### Adjusting the uniaxial strain along z to set the volume per atom of Ta (bcc)

For Ta (bcc), the question is which uniaxial strain along z brings the volume per atom to 17.87 Å³, within 0.04 Å³. Runs with PBEsol in the unnamed code settle it. We are restricted to the settings -2, -1.5, -0.5, 0, +0.5, +1, +1.5, +2, +2.5 and +3 %, since these are the only ones for which calculations can be run.

We begin at +1.5 % and obtain 17.95 Å³. The value so far is too high. Since stretching a crystal usually gives it more volume, the next setting lies on the side that corrects this, and it is +1 %. It gives 17.86 Å³. The target of 17.87 Å³ is thus met within the tolerance, and the search ends.